The task was to identify, among 14 indium-doped crystals that contain tellurium, a crystal with a change in volume per atom of -1.3 % ± 0.2 %. I calculated candidates one by one using PBE in GPAW. From earlier calculations I already have the distance to the site's neighbours for every candidate, as shown in the following table.

| candidate | crystal structure | defect | mean distance to neighbours (Å) |
|---|---|---|---|
| Zn5Te3Se2 | R3m | In-doped, cell of 30 atoms | 2.87 |
| Ga2CdTe4 | I-4 | In-doped, cell of 35 atoms | 2.90 |
| CdTe | zinc blende | In-doped, cell of 32 atoms | 2.94 |
| Ge2SnTe3 | Cm | In-doped, cell of 24 atoms | 3.18 |
| ReTeS | F-43m | In-doped, cell of 24 atoms | 2.65 |
| Zn2TeSe | R3m | In-doped, cell of 28 atoms | 2.78 |
| Ge2SnTeSe2 | P3m1 | In-doped, cell of 24 atoms | 2.93 |
| Ge2Sn4Te5Se | P3m1 | In-doped, cell of 36 atoms | 3.20 |
| Zn6TeS5 | Cm | In-doped, cell of 24 atoms | 2.66 |
| GeSn2Te2Se | P3m1 | In-doped, cell of 24 atoms | 3.20 |
| ZnGa2Te4 | I-4 | In-doped, cell of 35 atoms | 2.82 |
| ZnTe | zinc blende | In-doped, cell of 32 atoms | 2.94 |
| PbTe | rock salt | In-doped, cell of 32 atoms | 3.22 |
| ZnCd3Te2Se2 | P3m1 | In-doped, cell of 32 atoms | 2.85 |

To choose among the candidates, I rely on earlier results for indium-doped crystals that contain tellurium, which show that those with a larger distance to the site's neighbours mostly have a smaller change in volume per atom.

I started with In-doped ZnCd3Te2Se2 and obtained 0.9 %.

To bring the value down, I picked In-doped CdTe, with a larger distance to the site's neighbours (2.94 Å), and got 1.4 %.

Contrary to the rule of thumb, In-doped CdTe lies further from the target. The distance to the site's neighbours is evidently not all that counts, and I went on with further candidates. Since the value exceeds the target, I took In-doped Ge2SnTe3, whose distance to the site's neighbours is larger at 3.18 Å. The result was -1.4 %.

This crystal is the one I was looking for.